Matching a target volume per atom within a set of crystals of three elements

We search 11 crystals of three elements for a volume per atom of 20.86 Å³, within 0.90 Å³, and calculate the volume per atom for one candidate at a time with vdW-DF-cx in SIESTA. The following table gives the mean atomic mass for each candidate, which is known before the search.

| candidate | structure | mean atomic mass (u) |
|---|---|---|
| ZrHfO4 | P2_1/m | 55.62 |
| In4As3P | Pmm2 | 89.38 |
| K3LaI6 | Fm-3m | 101.76 |
| ZrTiO4 | P-4m2 | 33.85 |
| W2MoO9 | Cmmm | 50.64 |
| HfNiSi | half-Heusler | 88.42 |
| Au2PbP2 | Cmcm | 132.62 |
| Ga4AsP3 | Amm2 | 55.84 |
| CuAu2Sn | Pmm2 | 144.05 |
| ZnCdBi4 | F222 | 168.95 |
| BaTiO3 | R-3 | 46.64 |

Among crystals of three elements, a higher mean atomic mass mostly goes with a larger volume per atom, according to earlier results. This guides which candidate I pick next.

1. We begin the search with W2MoO9. Its volume per atom comes out as 15.16 Å³.
2. The value falls short of the target. We therefore try Ga4AsP3, which has a higher mean atomic mass of 55.84 u, and obtain 21.51 Å³.

The result falls within the tolerance, so this is the crystal the search is after.